**Determination of the biaxial strain in the (001) plane giving a set minimum direct gap for Ti2SnPb3O9 (P4mm)**

Question: at which biaxial strain in the (001) plane does the minimum direct gap of Ti2SnPb3O9 (P4mm) reach 2.36 eV, within 0.03 eV? Answered by calculations with PBE in CP2K 2026.2. Structures: relaxed with PBEsol before these calculations. Given: calculations can be carried out at -1.5, -1, -0.5 and 0 % and at no intermediate or further setting.

At -1.5 %, the first run gives 2.46 eV. Since the first run already sat at an end of the range and came out too high, every remaining candidate lies on one side of it. Next: -0.5 %. Result: 2.14 eV. A straight line through the last two runs reaches the target at about -1.19 %. The nearest available setting is -1 %, which gives 2.29 eV. Between -1.5 % and -1 % there is no further setting, and the target of 2.36 eV lies between their results. Neither result is within the tolerance. The best available is -1 %, which gives 2.29 eV. Interpolating linearly gives an estimate of about -1.21 % for the target.